Objective: find the biaxial strain in the (0001) plane at which the mean nearest-neighbour distance of ZrHfMo4N6 (P312) reaches 2.1752 Å, within 0.0008 Å. Method: PET-OMAD-S calculations in UPET 0.3.1. Only the settings -1, -0.5, 0, +0.5 and +1 % can be run.

Run 1 at 0 %: 2.1839 Å.
Status: too high. Because stretching a crystal usually moves its atoms apart, the search moves to -0.5 %, which yields 2.1798 Å.
A straight line through the last two runs reaches the target at about -1.06 %. The nearest available setting is -1 %, which gives 2.1757 Å.
This satisfies the tolerance, so no further runs are needed. Total: three runs.

All runs described above are listed below in the order in which they were made.

| strain (%) | mean nearest-neighbour distance (Å) |
|---|---|
| 0 | 2.1839 |
| -0.5 | 2.1798 |
| -1 | 2.1757 |